In this exercise, the strain along [001] under uniaxial stress is varied until the mean nearest-neighbour distance of AlGaBiAs (Pmm2) lies within 0.0005 Å of 2.5989 Å. The mean nearest-neighbour distance is calculated with PBE in VASP 6.6.1. You may choose from -1, 0, +1 and +2 %, and no other settings are possible.

The first run, at 0 %, gives 2.5927 Å. So far the result is too low, and it is known that stretching a crystal usually moves its atoms apart. The search therefore continues with +2 % and obtains 2.5991 Å. That is close enough to 2.5989 Å to lie within the tolerance, so the search stops after two runs.